## Finding the strain along [100] under uniaxial stress that gives GaIn3Bi3Sb (Pmm2) a wanted uniaxial stress

We want the uniaxial stress of GaIn3Bi3Sb (Pmm2) to come to 0.19 GPa, within 0.04 GPa, by changing the strain along [100] under uniaxial stress. Calculations with PBEsol in VASP 6.6.1 show when it does. Only the settings -1, -0.5, +0.5 and +1 % are available for runs.

At +1 %, the first result is 0.42 GPa.
So far the result is too high. We know that more stretching needs more tensile stress, so we move to -0.5 % and get -0.20 GPa.
Draw a straight line through the last two results: it hits the target near +0.44 %. The nearest setting we can use is +0.5 %, and it gives 0.21 GPa.
This meets the target within the tolerance, and the search ends.